Selection from films with (100) faces by ionisation energy

To identify which of 14 films with (100) faces reaches an ionisation energy of 5.835 eV within 0.100 eV, the ionisation energy is calculated candidate by candidate with PBE as implemented in SIESTA.

Earlier calculations provide the band gap for each candidate, as summarized below.

```
candidate       crystal structure                   film  band gap (eV)
SnSiO4(100)               P-42_1m                  8.9 Å           1.37
AlGaInAs3(100)               Imm2                  4.2 Å           1.56
Pb4TeS3(100)                 C2/m                  7.1 Å           0.46
Ca2As(100)                 I4/mmm                  4.6 Å           0.45
Al3B2P5(100)                 Imm2                  7.2 Å           0.94
YAl3N4(100)                  C2/m                  9.9 Å           1.24
GeO2(100)                P4_12_12                  7.5 Å           2.14
InAlN2(100)                Pna2_1                  8.6 Å           1.00
Hf2Ti2SO7(100)                  –  8 Å, S at the surface           2.83
GaIn4As5(100)                Imm2                  8.6 Å           0.94
LiSiNO(100)                Pca2_1                  5.2 Å           3.51
Si3Ge(100)                   P2/m       12.8 Å, H-capped           0.88
Al4GaP5(100)                I-4m2                  7.8 Å           1.37
ZrO2(100)                P4_2/mnm                  4.9 Å           4.24
```

Earlier results indicate that, within films with (100) faces, the ionisation energy mostly rises with the band gap: those with a larger band gap have a higher ionisation energy. The search was directed on this basis. For ZrO2(100), the first crystal calculated, the ionisation energy comes out as 7.363 eV. This result is too high, so a crystal with a smaller band gap is taken next: LiSiNO(100), with a band gap of 3.51 eV. It gives 5.843 eV. The target of 5.835 eV is reached within the tolerance, and the search was completed after two runs with this crystal.